Biaxial strain in the (0001) plane required for a given minimum direct gap in Mo2Te3Se (P-6m2)

The search determines the biaxial strain in the (0001) plane at which the minimum direct gap of Mo2Te3Se (P-6m2) reaches 0.52 eV to within 0.01 eV, using rev-vdW-DF2 calculations in Quantum ESPRESSO. The runs are restricted to -1, -0.5, 0, +0.5 and +1 %.

At 0 % the result is 0.56 eV.

The value is too high, and one run does not show which way to go, so −0.5 % is tried next: 0.61 eV.

A linear estimate places the target at about +0.40 %. The run at the nearest setting, +0.5 %, yields 0.52 eV.

The result matches the target of 0.52 eV within the tolerance, so the search ends after three runs.

All runs are summarized below in the order in which they were carried out.

| strain (%) | minimum direct gap (eV) |
|---|---|
| 0 | 0.56 |
| −0.5 | 0.61 |
| 0.5 | 0.52 |